Finding the biaxial strain in the (111) plane at which RbF (rock salt) reaches a target minimum direct gap

The aim of this numerical experiment is to find the biaxial strain in the (111) plane at which the minimum direct gap of RbF (rock salt) reaches 5.71 eV, within 0.01 eV, using PBEsol calculations in FLEUR. Within the present set of calculations, the setting can take only the values 0, +0.8, +1.6 and +2.4 %, and values in between are not accessible.

A first calculation at 0 % gives a value of 5.74 eV. The extreme setting used in the first run produced a value that was too high, which leaves only one side of the range open. The run with +1.6 % follows and gives 5.66 eV. Drawing a straight line through the two most recent results, we estimate that the target is reached near +0.60 %. We therefore run at +0.8 %, the closest available setting, and obtain 5.71 eV. The result therefore agrees with the target of 5.71 eV within the tolerance, and no further runs are needed.